**Search for a given ionisation energy in sheets that contain zirconium**

Aim: among 12 sheets that contain zirconium, find one with an ionisation energy of 5.75 eV, within 0.03 eV. Candidates are calculated one by one with LDA in GPAW. All crystal structures had been relaxed with another method, r2SCAN+D3(BJ), before these runs.

Each candidate's band gap, taken from earlier calculations:

| candidate | form | band gap (eV) |
|---|---|---|
| ZrHfS4 | 2 layers | 0.94 |
| ZrS3 | 2 layers | 0.97 |
| ZrIN | single layer | 1.26 |
| ZrHf2Se6 | 2 layers | 0.33 |
| ZrHfSe4 | 2 layers | 0.30 |
| ZrSe3 | 2 layers | 0.28 |
| ZrHfSe2S2 | 2 layers | 0.48 |
| ZrSeS | 2 layers | 0.59 |
| Zr2Hf3S10 | single layer | 1.00 |
| Zr2Se3S | single layer | 0.40 |
| ZrHf2Se2S4 | single layer | 0.80 |
| ZrHf2Se4S2 | 2 layers | 0.58 |

The choice is guided by earlier results for sheets that contain zirconium: a larger band gap has mostly come with a higher ionisation energy.

ZrS3 comes first. Its ionisation energy is 6.13 eV. The result is too high. Next comes ZrSeS, whose band gap is smaller (0.59 eV). It gives 6.11 eV. To come down, the next choice is ZrSe3, whose band gap of 0.28 eV is smaller. It gives 5.41 eV. The linear estimate from the last two results is a band gap of about 0.43 eV. The closest remaining candidate is Zr2Se3S, at 0.40 eV: 5.90 eV. A straight line through the two latest results reaches the target at a band gap of about 0.36 eV. Next is ZrHf2Se6, the closest left at 0.33 eV, giving 5.74 eV. This crystal is the one the search was looking for.